## Memo: biaxial strain in the (100) plane needed to reach a target volume per atom for Si2GeO6 (C222)

The task is to locate the biaxial strain in the (100) plane at which Si2GeO6 (C222) reaches a volume per atom of 15.20 Å³, with a tolerance of 0.03 Å³. Calculations were done with PBEsol in GPAW. Only the following settings can be checked: -1.2, 0, +1.2 and +2.4 %.

A first calculation at 0 % returns 14.86 Å³. At this stage the value is too low. Given that stretching a crystal usually gives it more volume, +1.2 % is the setting to try. It returns 15.04 Å³. From the last two points, a linear estimate places the target at about +2.3 %. The run at +2.4 %, the closest setting, returns 15.22 Å³. That is within tolerance of the target, so the search stops here.